A target minimum direct gap among crystals that contain lead

We search among 12 crystals that contain lead for one with a minimum direct gap of 1.53 eV within 0.06 eV, computing one candidate at a time with PBEsol+U in VASP.

Earlier calculations give the volume per atom for every candidate, as the following table shows.

```json
[
  {"candidate": "ZnPbTe2", "structure": "P-4m2", "volume per atom (Å³)": 35.82},
  {"candidate": "Ba2TiPbO6", "structure": "Fm-3m", "volume per atom (Å³)": 14.32},
  {"candidate": "Zn5PbS6", "structure": "P3m1", "volume per atom (Å³)": 20.30},
  {"candidate": "PbS", "structure": "P6_3/mmc", "volume per atom (Å³)": 31.40},
  {"candidate": "TiSnPb2O6", "structure": "I4mm", "volume per atom (Å³)": 13.02},
  {"candidate": "HfTiPb2O6", "structure": "I4mm", "volume per atom (Å³)": 13.16},
  {"candidate": "ZnPbS2", "structure": "P3m1", "volume per atom (Å³)": 24.86},
  {"candidate": "PbTiO3", "structure": "P4mm", "volume per atom (Å³)": 12.41},
  {"candidate": "Pb2SeS", "structure": "P3m1", "volume per atom (Å³)": 33.11},
  {"candidate": "HfPbO3", "structure": "cubic perovskite", "volume per atom (Å³)": 13.79},
  {"candidate": "MgPbS2", "structure": "P3m1", "volume per atom (Å³)": 27.74},
  {"candidate": "HfTiPb2O6", "structure": "Pmm2", "volume per atom (Å³)": 13.33}
]
```

Among crystals that contain lead, a larger volume per atom has mostly gone together with a smaller minimum direct gap in earlier results, and the search makes use of this.

For HfTiPb2O6 (Pmm2), the first candidate, we obtain a minimum direct gap of 2.66 eV. This is too high, so we take a crystal with a larger volume per atom next: MgPbS2, whose volume per atom is 27.74 Å³. It gives 1.54 eV. This crystal matches the target of 1.53 eV, and the search stops after two runs.